## Searching crystals of two elements for a target volume per atom

Among 11 crystals of two elements, we want one whose volume per atom comes to 11.408 Å³, within 0.300 Å³. Calculations run one candidate at a time with AM05+SOC in VASP.

The table below lists the mean atomic mass of each candidate, which is already known.

| candidate | structure | mean atomic mass (u) |
|---|---|---|
| Sn7C | P-43m | 105.37 |
| TiO2 | fluorite | 26.62 |
| GaN | zinc blende | 41.87 |
| TiS | NiAs type | 39.96 |
| NaPd | Fd-3m | 64.70 |
| HfS | NiAs type | 105.28 |
| SnO2 | fluorite | 50.24 |
| Ta3Nb | Fm-3m | 158.94 |
| TeO3 | R-3c | 43.90 |
| AlPt | CsCl type | 111.03 |
| TaAs | rock salt | 127.94 |

Earlier results for crystals of two elements show that those with a higher mean atomic mass mostly have a larger volume per atom, which helps choose where to look next. We start with TiO2, which gives a volume per atom of 9.143 Å³. Below the target. TeO3 has a higher mean atomic mass, 43.90 u, and gives 11.821 Å³. From a straight line through the last two results, the target lies at a mean atomic mass of about 41.24 u. The best match left is GaN, with 41.87 u, and it gives 11.348 Å³. This crystal meets the requirement, which finishes the search after three runs.